Goal: a formation energy of -0.606 eV/atom, within 0.050 eV/atom, among 10 crystals that contain aluminium. Candidates are calculated singly with PBE in VASP. Before the search, the mean nearest-neighbour distance of each candidate is known from previous calculations, as listed below.

| candidate | mean nearest-neighbour distance (Å) |
|---|---|
| AlCuAgPt (Pmmm) | 2.6654 |
| Al2In3Sb4P (R3m) | 2.6698 |
| Al2GaCo2Pt (Cmmm) | 2.5083 |
| Al3B2As3P2 (R3m) | 2.1988 |
| AlBBi2O6 (P4/mmm) | 1.9143 |
| Al2InN3 (P-3m1) | 2.1122 |
| AlGa4Sb4P (Cm) | 2.5742 |
| Zn2Al3Ni5 (P4/mmm) | 2.4937 |
| Al12Sb3As8P (Cm) | 2.4884 |
| Li4AlGa3O8 (P-3m1) | 1.8309 |

For crystals that contain aluminium, earlier results link mean nearest-neighbour distance and formation energy: where the mean nearest-neighbour distance is larger, the formation energy is mostly higher. This trend guides the choice.

1. For the first candidate, AlGa4Sb4P, the result is -0.184 eV/atom.
2. Too high, so we move to a smaller mean nearest-neighbour distance. For Al12Sb3As8P, with 2.4884 Å, the result is -0.396 eV/atom.
3. The result is too high. With a smaller mean nearest-neighbour distance of 2.1988 Å, Al3B2As3P2 is next and gives -0.188 eV/atom.
4. For Al3B2As3P2, the result lies further from the target than before. This shows that the mean nearest-neighbour distance does not determine everything. As the value exceeded the target, the next candidate was AlBBi2O6, whose mean nearest-neighbour distance was smaller at 1.9143 Å. The result was -1.522 eV/atom.
5. From a straight line through the two latest results, the target lies at a mean nearest-neighbour distance of roughly 2.1097 Å. We take Al2InN3, with 2.1122 Å, and obtain -0.581 eV/atom.

The match is within the tolerance, so the search over crystals is complete.